Task: find the strain along [0001] under uniaxial stress at which SiC (wurtzite) has a band gap of 2.334 eV (tolerance 0.006 eV). Method: PBE, in VASP. Restriction: the setting is limited to -1, -0.5, 0, +0.5 and +1 %.

First run, at 0 %: 2.303 eV.

The value is too low. One run does not give the direction, so a second run follows at -0.5 %: 2.336 eV.

The result lies within the tolerance around the target 2.334 eV. The search stops after two runs.